A bulk modulus of 31.47 GPa, within 4.00 GPa, is wanted from one of 12 crystals that contain aluminium. Calculations with SevenNet-0 in SevenNet test the candidates one after another. The table below shows the formation energy of each candidate, as found in earlier calculations.

| candidate | structure | formation energy (eV/atom) |
|---|---|---|
| AlGa4As5 | Imm2 | -0.381 |
| AlGa4SbAs4 | R3m | -0.324 |
| AlIn2Bi3 | P3m1 | 0.039 |
| AlInBiSb | R3m | -0.031 |
| Al2SnPbO6 | R3 | -2.090 |
| AlInS3 | R-3 | -0.757 |
| Al5CuAg | P-6m2 | -0.046 |
| AlInB4As2P4 | P-4m2 | -0.136 |
| Li3Al2GaO6 | C2/m | -2.502 |
| Y3AlO6 | R3 | -3.349 |
| AlNi6Ru | P4/mmm | -0.203 |
| NaLiAl2Si4O12 | C2 | -2.794 |

Among crystals that contain aluminium, those with a higher formation energy mostly have a lower bulk modulus, according to earlier results. The search follows this. The first candidate is Li3Al2GaO6. Its bulk modulus comes out as 126.40 GPa. The value is too high. Next comes AlGa4SbAs4, whose formation energy is higher, at -0.324 eV/atom. It gives 53.19 GPa. The result exceeds the target, so a higher formation energy is needed. AlIn2Bi3 has 0.039 eV/atom and gives 31.47 GPa. This is the crystal we looked for.